For Ta3NbO10 (Pm), we want the pressure that gives an effective hole mass of 1.79 mₑ within 0.01 mₑ. Calculations with PBEsol in VASP settle this. Keep in mind that runs can be done only at 0, 5, 10, 15 and 20 GPa.

Starting at 0 GPa, we get 2.06 mₑ. Since the first run already used a setting at the edge of the range and gave too high a value, only one direction is left. The run with 5 GPa gives 2.01 mₑ. We are closer, but not there yet. Going further, to 15 GPa, gives 1.83 mₑ. Still short of the target, so we move on to 20 GPa, which gives 1.79 mₑ. This meets the target of 1.79 mₑ within the tolerance, so no further runs are needed. In total the search took four runs.